Setting the biaxial strain in the (010) plane for a given in-plane stress of Mg3GeO4 (Cm)

This page records a search for the biaxial strain in the (010) plane that gives Mg3GeO4 (Cm) an in-plane stress of 3.8 GPa, within 0.5 GPa. All runs were made with rev-vdW-DF2 in VASP. Runs can be performed at the following settings only: -3, -1.5, +1.5 and +3 %.

At -1.5 %, a value of -3.0 GPa is found in the first run. It is known that more stretching needs more tensile stress. With the current value too low, the search was therefore moved to +3 %, which gave 3.9 GPa.

Since the tolerance is satisfied, the search stops at this point, after two runs. An exact 3.8 GPa would be expected at about +2.93 %, as interpolated between the runs.